**Search for the biaxial strain in the (10-10) plane that sets the in-plane stress of HfRhGe (P-62m)**

The aim is to find the biaxial strain in the (10-10) plane at which HfRhGe (P-62m) has an in-plane stress of 3.92 GPa, within 0.90 GPa. The in-plane stress is calculated with r2SCAN in VASP. Calculations are available only at -3, -1.5, +1.5 and +3 %.

The search begins at +3 %, with a result of 8.26 GPa. Given that more stretching needs more tensile stress and that the present value is too high, the next run uses -1.5 %. Its result is -4.67 GPa.

A straight line through the last two runs reaches the target at about +1.5 %. The nearest available setting is +1.5 %, which gives 4.36 GPa. The result lies within the tolerance, so the search stops here.